Selection among crystals of three elements of a crystal with a prescribed volume per atom

It is asked which of 11 crystals of three elements has a volume per atom of 26.62 Å³, within 0.80 Å³. The volume per atom is calculated with r2SCANh in VASP 6.6.1 for one candidate at a time.

For all candidates the mean atomic mass is known in advance. The values are given in the following table.

\begin{tabular}{lr}
\hline
candidate & mean atomic mass (u) \\
\hline
Mg4Se3S (P-43m) & 45.77 \\
NaGaSe2 (I-42d) & 62.66 \\
In2AsP (P-4m2) & 83.88 \\
LiBS2 (I-42d) & 20.47 \\
Mg3CdTe4 (P-43m) & 86.97 \\
Mg3HgTe4 (P-43m) & 97.99 \\
Ga3As2P (I-4m2) & 65.00 \\
HfZnO3 (R-3) & 58.37 \\
NbRuSb (half-Heusler) & 105.25 \\
AgBS2 (I-42d) & 45.70 \\
GaAgSe2 (I-42d) & 83.88 \\
\hline
\end{tabular}

Earlier results for crystals of three elements show that those with a higher mean atomic mass mostly have a larger volume per atom. This is used to guide the choice of candidates.

1. For the first candidate, Ga3As2P, the calculation gives 21.75 Å³.
2. Since the value falls short of the target, a candidate with a higher mean atomic mass is chosen, namely In2AsP (83.88 u). The calculation yields 26.84 Å³.

The target of 26.62 Å³ is met within the tolerance, and the search among the crystals ends here.